Calculations with r2SCAN in VASP are used to find the pressure that brings the density of GeTe (R3m) to 6.11 g/cm³, within 0.02 g/cm³. Calculations are available only at the following settings: 0, 0.5, 1 and 2 GPa.

At 0 GPa, the first run yields 5.95 g/cm³.

Because pressure raises the density and the value so far is too low, 0.5 GPa is the setting to try next. It gives 6.05 g/cm³.

The last two runs, joined by a straight line, meet the target at about 0.80 GPa. The run at 1 GPa, the nearest available, gives 6.14 g/cm³.

The target of 6.11 g/cm³ falls between the results for 0.5 GPa and 1 GPa, which are neighbours among the available settings. Neither result is within the tolerance, so the search ends without a match. The nearest value, 6.14 g/cm³, comes from 1 GPa, and linear interpolation places the target at about 0.83 GPa.